I searched for the pressure that gives Ba2ZnMoO6 (Fm-3m) a lattice parameter a of 7.969 Å, accepting a deviation of 0.010 Å. All runs used PBE with the unnamed plane-wave code. Calculations can only be run at the following settings: 0, 4, 8, 12 and 16 GPa.

At 0 GPa, the calculation gives 8.180 Å. At this point the result is too high. It is known that pressure usually shortens the lattice parameters, so the search moves to 4 GPa. This gives 8.099 Å. Linearly, the target would be reached at about 10.4 GPa. The nearest setting available is 12 GPa, and it yields 7.967 Å. The result is within the tolerance, which ends the search after three runs.

For reference, the table below lists all runs described above, in the order in which they were made.

| pressure (GPa) | a (Å) |
|---|---|
| 0 | 8.180 |
| 4 | 8.099 |
| 12 | 7.967 |